Which of the films that contain gallium has the desired ionisation energy?

The task is to find, among 13 films that contain gallium, a crystal with an ionisation energy of 5.8 eV, give or take 0.1 eV. Calculations with PBE, carried out in VASP, are made for one candidate after another. From earlier calculations, we know the mean nearest-neighbour distance of each candidate. The values are collected in the table below.

```
candidate	crystal structure	film	mean nearest-neighbour distance (Å)
AlGa2P2N(010)	Cm	7.3 Å	2.05
InGaZnO4(11-20)	R3m	5.0 Å	1.96
Al3GaO6(100)	–	12 Å, Ga at the surface	1.81
Ga4As3P(11-20)	R3m	10.1 Å	2.43
Ga2InN3(010)	Cm	15.0 Å	1.98
AlGa2SbPN(010)	–	7 Å, Sb at the surface	2.08
Al4GaAs5(100)	Imm2	6.1 Å	2.47
GaInSbP(11-20)	P3m1	6.4 Å	2.52
GaN(10-10)	wurtzite	5.6 Å	1.86
Al3Ga2As5(100)	Imm2	8.1 Å	2.46
AlGa2In2As5(11-20)	R3m	8.4 Å	2.52
GaBSb2(11-20)	R3m	4.0 Å	2.33
Ga3BiAs2(100)	I-4m2	8.5 Å	2.53
```

Earlier results for films that contain gallium show that those with a larger mean nearest-neighbour distance mostly have a lower ionisation energy. This trend guides the choice of which candidate to try next.

The search begins with Ga2InN3(010), which yields 5.2 eV. Since the value lies below the target, we turn to a crystal with a smaller mean nearest-neighbour distance, namely Al3GaO6(100) with 1.81 Å, and obtain 7.1 eV. From the last two points, a straight line reaches the target at a mean nearest-neighbour distance of about 1.93 Å. We therefore calculate InGaZnO4(11-20), whose mean nearest-neighbour distance of 1.96 Å is closest, and obtain 5.9 eV. This crystal is therefore the one the search was looking for.